## Share of Nb replaced by Ta and the density of NbP (I4_1md): locating a target value

Exercise: at which share of Nb replaced by Ta does the density of NbP (I4_1md) reach 10.120 g/cm³, within 0.200 g/cm³? We answer this with calculations using PBEsol in VASP. A calculation is possible at 0, 25, 50, 75 and 100 %, but at no other setting.

The first setting is 0 %. The value there is 6.623 g/cm³. Step 2. The value from the first run is too low. That run used an end setting, so all remaining settings lie on one side of it. We take 50 % next. The result is 8.993 g/cm³. By a linear estimate, the target is reached at about 74 %. We take 75 %, the nearest setting. The run gives 10.183 g/cm³. This meets the target of 10.120 g/cm³ within the tolerance. The search took three runs.

Here are the runs from this exercise, listed in the order they were made.

```
share replaced (%)  density (g/cm³)
0                             6.623
50                            8.993
75                           10.183
```